Screening crystals that contain potassium by maximum zone-centre phonon frequency without LO shift

The search covers 13 crystals that contain potassium. Target: a maximum zone-centre phonon frequency without LO shift of 439.82 cm⁻¹, within 30.00 cm⁻¹. Each candidate is calculated in turn, with MACE-MPA-0 in MACE 0.3.16. Earlier calculations give the volume per atom of each candidate:

| candidate | structure | volume per atom (Å³) |
|---|---|---|
| CsKH4SO5 | Cm | 16.04 |
| KBa2BrO6 | Fm-3m | 15.46 |
| K2TaNbS6 | Pmm2 | 25.28 |
| KP2HO6 | R32 | 8.29 |
| KMg9Co2 | P6/mmm | 23.84 |
| K2ZrNiO4 | F-43m | 22.07 |
| KCuO | half-Heusler | 17.32 |
| K2TaI6 | Fm-3m | 42.08 |
| K5AgS3 | P-62m | 33.13 |
| KLaRuSnO6 | F-43m | 13.17 |
| KLi2CuO2 | I4mm | 13.56 |
| KLaSn2O6 | I-42m | 13.64 |
| KYTaAlO6 | P4mm | 12.05 |

Among crystals that contain potassium, a larger volume per atom mostly goes with a lower maximum zone-centre phonon frequency without LO shift. Earlier results show this. The choice of candidate follows it.

The opening candidate, K2ZrNiO4, yields 909.21 cm⁻¹. Too high. K2TaNbS6, with a larger volume per atom of 25.28 Å³, comes next. It yields 444.01 cm⁻¹. The result matches 439.82 cm⁻¹. This crystal is the answer.